This section determines the share of Ni replaced by Al at which the lattice parameter a of Ni (fcc) reaches 3.533 Å, within 0.005 Å, using EAM calculations in LAMMPS 22 Jul 2025. Runs can be carried out at 0, 25, 75 and 100 %, and at no other setting.

Starting at 75 %, the calculation returns 3.801 Å.

The result lies above the target. Since one run alone does not indicate the direction, a second run follows at 25 %, giving 3.533 Å.

The result therefore matches the target of 3.533 Å within the tolerance, and no further runs are needed.